### Screening crystals of space group Cmmm for a target mean nearest-neighbour distance

Among 10 crystals of space group Cmmm, we seek one with a mean nearest-neighbour distance of 2.45 Å ± 0.03 Å, computing candidates in turn with MACE-MPA-0 using MACE.

For guidance, the mean atomic mass of each candidate is listed:

```
candidate   mean atomic mass (u)
TiNb                        70.4
Sc3AlN4                     27.2
CrSnO4                      39.1
Li2Ta                       64.9
IrRu3O8                     52.0
TiVO4                       27.1
Fe5Co                       56.4
FeSbO4                      40.3
Mn2FeNi9                    57.8
Sr3Zr2SnO9                  47.2
```

Earlier results show that crystals of space group Cmmm with a higher mean atomic mass mostly have a larger mean nearest-neighbour distance. The selection follows this trend. First, FeSbO4 is calculated: 2.01 Å. Since the value lies below the target, we turn to Mn2FeNi9, whose mean atomic mass is higher at 57.8 u. It gives 2.49 Å. Linear estimation suggests a mean atomic mass of about 56.3 u. Among those left, Fe5Co (56.4 u) is closest, with a result of 2.47 Å. This crystal meets the target of 2.45 Å, ending the search after three runs.